# Searching crystals of space group C2/m that contain sulfur for a target transverse speed of sound

Among 12 crystals of space group C2/m that contain sulfur, the aim is to find one with a transverse speed of sound of 3.320 km/s, within 0.040 km/s, by calculating the transverse speed of sound with PET-MAD-S 1.6 in UPET 0.3.1 for one candidate after another.

Earlier calculations provide the volume per atom for every candidate, as collected in the following table.

```
candidate    volume per atom (Å³)
Cs2PdPt2S4                 27.405
Sn6Te2SeS3                 27.835
NaCu3S2                    16.404
Mg6Te4SeS                  23.866
Cd6Te2Se3S                 24.369
Zn3Sb2S2Cl8                24.237
Sn6Te2Se3S                 28.696
WCS                        11.741
SnPbTeS                    29.643
ZrTi2SnS8                  21.919
Cd8Se5S3                   21.874
In4TeS3                    26.973
```

The choice is guided by earlier results for crystals of space group C2/m that contain sulfur: in these, a larger volume per atom mostly comes with a lower transverse speed of sound.

The search starts with Cs2PdPt2S4, which gives 1.347 km/s. Since the result is too low, the next candidate has a smaller volume per atom. This is WCS, at 11.741 Å³, and it gives 3.333 km/s. Since this is within the tolerance of the target value, this crystal is the one that was looked for, found after two runs.